The question was which of these 10 films that contain zinc reaches an ionisation energy of 5.81 eV, give or take 0.08 eV. I worked through them one by one with LAK in VASP 6.6.1. Before these calculations I had relaxed the crystal structures with PBE. I already had the band gap of every candidate from previous calculations, listed below.

```
candidate         crystal structure    film  band gap (eV)
Mg2ZnCdO4(11-20)                R3m   7.8 Å            1.7
ZnS(10-10)                 wurtzite  16.7 Å            3.0
MgZnSe2(11-20)                  R3m   8.3 Å            3.0
K4ZnP2(11-20)                  R-3m  14.1 Å            0.7
ZnWO4(001)                     P2/c  10.0 Å            3.6
CdZnS2(11-20)                   R3m   8.0 Å            2.6
ZnSnO3(100)                    C2/m  18.9 Å            1.2
Zn3Cd2TeSe4(100)               Imm2   4.2 Å            2.4
ZnSb(100)                      Pbca   9.4 Å            1.1
ZnSn2O5(001)                   Cmcm  10.4 Å            1.2
```

The choice was guided by earlier results on films that contain zinc: those with a larger band gap mostly also have a higher ionisation energy.

The first crystal I calculated was ZnS(10-10), which gave 6.41 eV.

Too high. Next I took CdZnS2(11-20), whose band gap is smaller (2.6 eV), and got 6.45 eV.

This didn't follow the rule: CdZnS2(11-20) took me further from the target. Evidently band gap doesn't decide everything, so I continued. Being above the target, this calls for a smaller band gap. The next candidate is therefore Zn3Cd2TeSe4(100), whose band gap of 2.4 eV leads to 5.81 eV.

That makes this the crystal I was after, matching 5.81 eV closely enough.